This section searches 11 films with (110) faces for one whose electron affinity is 3.871 eV, within 0.100 eV. Each candidate is calculated in turn with rSCAN in GPAW 26.7.0. The calculations start from structures that had been relaxed beforehand with PBEsol. The table below collects the band gap of the candidates, as found in earlier calculations.

<table>
<tr><th>candidate</th><th>crystal structure</th><th>film</th><th>band gap (eV)</th></tr>
<tr><td>GaCuSe2(110)</td><td>I-42d</td><td>7.9 Å</td><td>1.386</td></tr>
<tr><td>SiGe(110)</td><td>zinc blende</td><td>5.9 Å, H-capped</td><td>1.769</td></tr>
<tr><td>Na2Te(110)</td><td>antifluorite</td><td>10.2 Å</td><td>2.555</td></tr>
<tr><td>Ge(110)</td><td>Ia-3</td><td>7.4 Å, H-capped</td><td>0.774</td></tr>
<tr><td>CdTe(110)</td><td>zinc blende</td><td>11.4 Å</td><td>1.720</td></tr>
<tr><td>LiH(110)</td><td>rock salt</td><td>9.8 Å</td><td>3.401</td></tr>
<tr><td>LiCl(110)</td><td>rock salt</td><td>5.4 Å</td><td>5.271</td></tr>
<tr><td>AlP(110)</td><td>zinc blende</td><td>7.7 Å</td><td>1.720</td></tr>
<tr><td>GaP(110)</td><td>zinc blende</td><td>13.5 Å</td><td>1.217</td></tr>
<tr><td>ZnSnAs2(110)</td><td>I-42d</td><td>6.2 Å</td><td>0.147</td></tr>
<tr><td>GeS2(110)</td><td>I-42d</td><td>9.8 Å</td><td>2.263</td></tr>
</table>

Since earlier results for films with (110) faces show that those with a larger band gap mostly have a smaller electron affinity, the band gap of each candidate offered a guide to where its electron affinity would lie.

Starting with ZnSnAs2(110), the calculation gives 4.996 eV. With the value too high, a candidate with a larger band gap follows. GaCuSe2(110), whose band gap is 1.386 eV, gives 3.986 eV. The result lies above the target. The next candidate therefore has a larger band gap: CdTe(110), at 1.720 eV, which gives 3.822 eV. This matches the target of 3.871 eV, so the search stops with this crystal.